Screening crystals of space group P-62m for a wanted value of degree of spin polarisation near the Fermi level

Question: which of these 9 crystals of space group P-62m reaches a degree of spin polarisation near the Fermi level of 57.40 %, within 1.00 %? I answer it by calculating candidates one by one with PBE in GPAW 26.7.0. Before these calculations, I relaxed the crystal structures with PBEsol. For every candidate the mean atomic mass is known beforehand:

| candidate | mean atomic mass (u) |
|---|---|
| TaMnSi | 87.99 |
| NbMnSi | 58.64 |
| CoAuAs | 110.27 |
| MnNiP | 48.20 |
| ScV3As5 | 63.60 |
| CrNiAs | 61.87 |
| NbCrPb | 117.37 |
| MnPdSi | 63.15 |
| Li6CoPb2 | 57.22 |

I choose using a trend from earlier results for crystals of space group P-62m: where the mean atomic mass is higher, the degree of spin polarisation near the Fermi level is mostly lower. I begin with NbCrPb and get a degree of spin polarisation near the Fermi level of 13.70 %. Too low. I move to a lower mean atomic mass and choose Li6CoPb2 (57.22 u), which gives 57.20 %. This crystal is the answer, and I need no further candidates.